We next determine the biaxial strain in the (001) plane that gives ZnWO4 (P2/c) a density of 7.623 g/cm³, within 0.007 g/cm³, through a series of PBE calculations in VASP. Runs are available at -0.5, 0, +0.5 and +1 % and at no other settings.

At +0.5 %, the starting point, the result is 7.534 g/cm³. The value so far is too low. Since stretching a crystal usually lowers its density, the next run moved to -0.5 %, which gave 7.625 g/cm³. This is close enough to 7.623 g/cm³ to satisfy the tolerance, and the search stops at this point.